Picking one of the crystals of space group Pm-3m by its volume per atom

The task is to find a crystal with a volume per atom of 14.31 Å³ among 9 crystals of space group Pm-3m. A result within 0.60 Å³ counts. We run PET-MAD-S 1.6 in UPET, one candidate at a time. Each candidate's mean atomic mass is known in advance. The table gives it:

| candidate | mean atomic mass (u) |
|---|---|
| Sc3GaC | 43.32 |
| Ca3AsCl3 | 43.07 |
| TcN | 55.50 |
| Ti3AlC | 36.52 |
| KB6 | 14.85 |
| Ge4Te3S | 88.17 |
| Y3TlC | 96.62 |
| La3YC | 103.53 |
| ScZn3B | 50.38 |

For crystals of space group Pm-3m, past results show a trend. When the mean atomic mass is higher, the volume per atom is mostly larger as well. We let this guide the search. Candidate one is La3YC, with a result of 30.32 Å³. Above the target, so the next candidate should have a lower mean atomic mass. Ti3AlC, at 36.52 u, gives 14.47 Å³. That is our crystal. In total we made two runs.